# The change in volume per atom of point defects in crystals that contain selenium and the search for a target value

Which of 9 point defects in crystals that contain selenium has a change in volume per atom of 0.8 %, within 0.1 %? To answer this, candidates are calculated one after another with PBE in Quantum ESPRESSO 7.5.

The table below lists the distance to the site's neighbours of every candidate, taken from earlier calculations.

```
candidate,crystal structure,defect,mean distance to neighbours (Å)
ZnCdTeSe,P3m1,"Bi-doped, cell of 36 atoms",2.734
Cd6SeS5,P3m1,"Bi-doped, cell of 36 atoms",2.819
PdSe2,Pa-3,12.5% Cl,2.724
MgSe,rock salt,"As-doped, cell of 54 atoms",2.741
Zn5SeS4,R3m,5% Li,2.422
Li2Se,antifluorite,"I-doped, cell of 48 atoms",2.919
Cd5TeSe4,I-4m2,25% Bi,2.966
Zn2HgSeS2,P3m1,25% Al,2.439
Cd4Se3S,P-43m,"Cl-doped, cell of 32 atoms",2.878
```

Earlier results for point defects in crystals that contain selenium show that those with a larger distance to the site's neighbours mostly have a larger change in volume per atom. This was used to guide the choice of the next candidate.

Bi-doped Cd6SeS5 is calculated first, with a result of 2.3 %. Because this is too high, we move to a smaller distance to the site's neighbours and calculate PdSe2 with 12.5% Cl, whose distance to the site's neighbours is 2.724 Å. This gives −0.4 %. A linear estimate from the last two results points to a distance to the site's neighbours of about 2.766 Å. The closest remaining candidate is As-doped MgSe, with 2.741 Å, which gives 0.1 %. The closest result in this search was 0.1 % for As-doped MgSe. Based on the rule used and on all results so far, the wanted crystal needs a distance to the site's neighbours between 2.741 Å and 2.819 Å, and none of the remaining candidates has one. The search therefore ends without finding it.